## Identifying a crystal with a prescribed net spin moment per atom among crystals of space group Pmna

We searched among 8 crystals of space group Pmna for one with a net spin moment per atom of 0.4 μB, within 0.1 μB, calculating the net spin moment per atom with PBE+U in VASP 6.6.1 for one candidate at a time.

Earlier calculations provide the volume per atom for each candidate, and these values are collected in the following table.

\begin{tabular}{lr}
\hline
candidate & volume per atom (Å³) \\
\hline
NaMn5O8 & 11.5 \\
LiGa3Co2O8 & 9.7 \\
NaGa3Co2O8 & 10.8 \\
Cr5TlO8 & 12.0 \\
Cr2Ga3AgO8 & 11.3 \\
LiCo5O8 & 9.4 \\
LiGa3Fe2O8 & 10.5 \\
V5AgO8 & 11.9 \\
\hline
\end{tabular}

Earlier results for crystals of space group Pmna link a larger volume per atom to a larger net spin moment per atom in most cases, and this tendency served as a guide in choosing among them.

The initial calculation, for LiCo5O8, gives 0.0 μB.

As the value lies below the target, the search continued with LiGa3Co2O8, which has a larger volume per atom of 9.7 Å³ and gives 0.0 μB.

This is below the target, so we turned to a crystal with a larger volume per atom, namely LiGa3Fe2O8 (10.5 Å³), which gives 0.0 μB.

The value falls short of the target, and we therefore selected Cr2Ga3AgO8, whose volume per atom of 11.3 Å³ is larger. Its calculation gives 0.4 μB.

The crystal thus meets the target of 0.4 μB within the tolerance and is the one the search was aimed at.